Calculations with r2SCAN in VASP are used to find, among 16 crystals that contain lead, a crystal with a mean nearest-neighbour distance of 2.752 Å, within 0.030 Å. The candidates are treated one at a time.

Values of the mean atomic mass, available beforehand for every candidate, are collected in the table below.

```
candidate                  mean atomic mass (u)
ZrHfPb2O6 (I4mm)                          78.01
GePb6C5 (Pmm2)                           114.66
Zn3Pb3TeS5 (P3m1)                         92.14
ZrTiSnPb3O9 (Pm)                          68.23
CaWPb2O6 (I4/m)                           73.43
SnPb3C2 (P-3m1)                          127.39
RuPbO3 (cubic perovskite)                 71.25
Cd2GePbAs4 (I-4)                         100.54
BaSrNbPbO6 (Pmmm)                         62.10
PbIF (P4/nmm)                            117.70
LaTaPb2O6 (Fm-3m)                         83.03
PbZrO3 (R3m)                              69.28
Ge7Pb5 (C2)                              128.70
Cd2Pb2Te3Se (Pmmm)                       137.62
Hg3Pb3Se4S2 (P4mm)                       133.61
AlPb2BiO6 (Fm-3m)                         74.64
```

The choice of candidates draws on earlier results for crystals that contain lead, which indicate that a higher mean atomic mass mostly goes together with a larger mean nearest-neighbour distance. As the first candidate, Cd2Pb2Te3Se is calculated, yielding a mean nearest-neighbour distance of 3.061 Å. To lower the result, a candidate with a lower mean atomic mass is selected, namely GePb6C5 (114.66 u). It yields 2.340 Å. Drawing a straight line through the two most recent results, the target corresponds to a mean atomic mass of roughly 127.78 u. Among the candidates left, SnPb3C2, with 127.39 u, lies closest, and its calculation gives 2.114 Å. The result for SnPb3C2 moved away from the target, contrary to the rule of thumb, which shows that the mean atomic mass is not the only factor. To raise the result, a candidate with a higher mean atomic mass is selected, namely Hg3Pb3Se4S2 (133.61 u). It yields 2.803 Å. A linear estimate from the last two results puts the target near a mean atomic mass of 133.15 u. The closest remaining candidate is Ge7Pb5 (128.70 u), which yields 2.736 Å. This crystal is therefore the one that was sought, and the search ends after five runs.